## Selecting from films with (100) faces by electron affinity

The task: find which of 14 films with (100) faces reaches an electron affinity of 3.150 eV, within 0.100 eV, calculating one candidate at a time with PBEsol in the unnamed code. The table lists the band gap of each candidate from earlier calculations.

```json
[
  {"candidate": "AlGa2In3P6(100)", "crystal structure": "C2", "film": "12.0 Å", "band gap (eV)": 1.195},
  {"candidate": "MgBi2O6(100)", "crystal structure": "P4_2/mnm", "film": "4.9 Å", "band gap (eV)": 0.797},
  {"candidate": "SiGe2Sn(100)", "crystal structure": "Pmn2_1", "film": "4.1 Å, H-capped", "band gap (eV)": 1.829},
  {"candidate": "Al5As2P3(100)", "crystal structure": "Imm2", "film": "7.9 Å", "band gap (eV)": 1.241},
  {"candidate": "GaAg2BS4(100)", "crystal structure": "I-4", "film": "8.2 Å", "band gap (eV)": 1.488},
  {"candidate": "MgZn4S5(100)", "crystal structure": "Imm2", "film": "7.6 Å", "band gap (eV)": 2.630},
  {"candidate": "Cd6TeS5(100)", "crystal structure": "C2", "film": "18.9 Å", "band gap (eV)": 1.103},
  {"candidate": "Si3SnF(100)", "crystal structure": "–", "film": "13 Å, H-capped, F at the surface", "band gap (eV)": 0.633},
  {"candidate": "Cd4HgTe5(100)", "crystal structure": "I-4", "film": "15.4 Å", "band gap (eV)": 0.753},
  {"candidate": "LaTaO4(100)", "crystal structure": "I-4m2", "film": "8.0 Å", "band gap (eV)": 3.462},
  {"candidate": "Zn2CdTe3(100)", "crystal structure": "I-4m2", "film": "11.0 Å", "band gap (eV)": 1.486},
  {"candidate": "Mg2ZnCd2S5(100)", "crystal structure": "Imm2", "film": "6.0 Å", "band gap (eV)": 2.051},
  {"candidate": "Sr2Ca2BiSbO(100)", "crystal structure": "I4mm", "film": "4.8 Å", "band gap (eV)": 0.594},
  {"candidate": "InTlS2(100)", "crystal structure": "I4/mcm", "film": "3.9 Å", "band gap (eV)": 1.494}
]
```

In earlier results for films with (100) faces, band gap and electron affinity mostly move in opposite directions, a larger band gap coming with lower values of electron affinity. The next candidate is chosen accordingly.

For Zn2CdTe3(100), the first candidate, the electron affinity is 3.656 eV.

The value is too high, so SiGe2Sn(100) is tried next for its larger band gap of 1.829 eV. It gives 3.091 eV.

This is the crystal that was looked for, and the search ends.